At which biaxial strain in the (11-20) plane does the density of ZrN (NiAs type) reach 7.32 g/cm³, within 0.01 g/cm³? We answer this with a series of SCAN calculations in VASP. Runs were possible at -1.5, -1, -0.5 and 0 % and at no other settings, which limits the question to these points.

The search opens with a run at 0 %, which gives 7.26 g/cm³. The value so far was too low. Because stretching a crystal usually lowers its density, the next run used -0.5 %, which gave 7.31 g/cm³. This lies within the tolerance, so the search ends here.